This entry determines the biaxial strain in the (11-20) plane at which Si3N4 (P6_3/m) attains a band gap of 3.68 eV, within a tolerance of 0.03 eV. The calculations use LDA and were run in CP2K 2026.2. Structural relaxation preceded these calculations and was carried out with PBEsol. Only the settings 0, +1, +2 and +3 % are accessible to calculation.

The first run, at 0 %, gives 4.05 eV.

A value that is too high at the extreme setting used first confines the search to one side. Accordingly, the next run is made at +2 % and gives 3.66 eV.

This result agrees with the target of 3.68 eV within the tolerance, and the search ends after two runs.